# Searching crystals of three elements for a target band gap

The task is to find, among 10 crystals of three elements, the one with a band gap of 0.7 eV within 0.1 eV. Calculations with PBE+D3(BJ) in Quantum ESPRESSO treat the candidates one by one. A separate method, PBEsol, supplies the relaxed crystal structures used here.

For every candidate, the mean atomic mass is already known and appears in the table.

```
candidate	structure	mean atomic mass (u)
Ca3BiP	Pmm2	72
RbLiAu2	P4/mmm	122
K6TeC	C2/m	47
Cd2HgS3	I-4m2	87
K2Si4O9	P-1	22
Al3SbAs2	P3m1	59
Bi2TeO2	I4/mmm	116
Al4As3P	R3m	45
MgZn2O3	I-4m2	34
Ga3In2P5	R3m	59
```

The search relies on a trend from earlier results for crystals of three elements: where the mean atomic mass is higher, the band gap is mostly smaller.

The search starts with Al4As3P, whose band gap comes out at 1.4 eV.

Too high. A candidate with a higher mean atomic mass follows, namely Al3SbAs2 at 59 u, and yields 0.7 eV.

With this match, the search concludes after two runs.